Among 11 crystals of space group Pmma that contain nitrogen, we want one whose density of states near the Fermi level comes to 0.486 states/eV per atom, within 0.010 states/eV per atom. Calculations run one candidate at a time with r2SCAN in VASP. For each candidate, the volume per atom from earlier calculations is as follows.

| candidate | volume per atom (Å³) |
|---|---|
| VWN2 | 9.41 |
| TaNbN2 | 10.65 |
| AlMoN2 | 9.43 |
| ZrTaN2 | 11.29 |
| NbMoN2 | 10.41 |
| WMoN2 | 10.06 |
| NbWCN | 10.52 |
| ZrWN2 | 11.12 |
| ZrHfN2 | 11.79 |
| VMoN2 | 9.34 |
| TaMoN2 | 10.37 |

In earlier results for crystals of space group Pmma that contain nitrogen, the ones whose volume per atom is larger mostly have a density of states near the Fermi level that is lower, so the volume per atom is a useful guide here.

To start, we calculate TaNbN2 and get 0.163 states/eV per atom.

Too low a value calls for a smaller volume per atom. The candidate VMoN2, with 9.34 Å³, is calculated next and gives 0.484 states/eV per atom.

With that, the crystal we were after is found, after two runs.